Task: tune the biaxial strain in the plane normal to [001] until AlN (wurtzite) has a pressure of −5.0 GPa, within 0.3 GPa. All runs are PBE in the unnamed code. The available settings are limited to +0.6, +1.2, +1.8, +2.4 and +3 %, and the answer must be sought among these.

The first run, at +1.2 %, gives −3.4 GPa. +2.4 % is the next setting to try, since the current value is too high and stretching a crystal lowers the pressure in it. It comes out at −6.5 GPa. Drawing a straight line through the last two points puts the target near +1.82 %. So next is +1.8 %: −5.0 GPa. That is within the tolerance, so the search stops here after three runs.